**The maximum zone-centre phonon frequency without LO shift of crystals of three elements and the search for a target value**

Task: find which of 9 crystals of three elements has a maximum zone-centre phonon frequency without LO shift of 320.18 cm⁻¹ within 20.00 cm⁻¹, calculating the maximum zone-centre phonon frequency without LO shift with PET-OMat-S in UPET for one candidate at a time. The table lists the volume per atom of every candidate, as known from earlier calculations.

```
candidate,volume per atom (Å³)
Pd2SiGe (Pmc2_1),15.870
Fe3OsB4 (Pm),8.625
TiAlAg6 (Pmm2),17.189
Al2Ni2Ag (R-3m),13.848
Ta2NbC3 (P-3m1),11.300
ZnCdTe2 (R3m),32.891
Al2NiAg (R3m),15.001
TiAl2Pt (Pmc2_1),15.581
Mn2Fe3Pt3 (Pmm2),12.444
```

For crystals of three elements, earlier results link a larger volume per atom mostly to a lower maximum zone-centre phonon frequency without LO shift. The next candidate is picked accordingly.

1. Start with Ta2NbC3: 622.71 cm⁻¹.
2. Above the target, so a larger volume per atom is needed: TiAlAg6, at 17.189 Å³, gives 200.37 cm⁻¹.
3. The last two results, joined by a straight line, point to a volume per atom near 15.518 Å³. TiAl2Pt, at 15.581 Å³, comes nearest and gives 353.00 cm⁻¹.
4. By a straight line through the last two results, the target lies at a volume per atom of about 15.927 Å³, so Pd2SiGe (15.870 Å³) is next: 326.45 cm⁻¹.

So this crystal is the one sought.